# Control of minimum direct gap in Ga4Se3S (single layer) by biaxial strain in its plane

Using PBEsol in CP2K 2026.2, runs at several settings of the biaxial strain in its plane are made until the minimum direct gap of Ga4Se3S (single layer) lies within 0.020 eV of 1.961 eV. Calculations are available only at -1, -0.5, 0, +0.5 and +1 %.

At 0 %, the first run yields 2.183 eV.

This is too high, and one run does not show in which direction to go, so a second run is made at +1 %. It gives 1.967 eV.

The result lies within the tolerance, so the search stops here.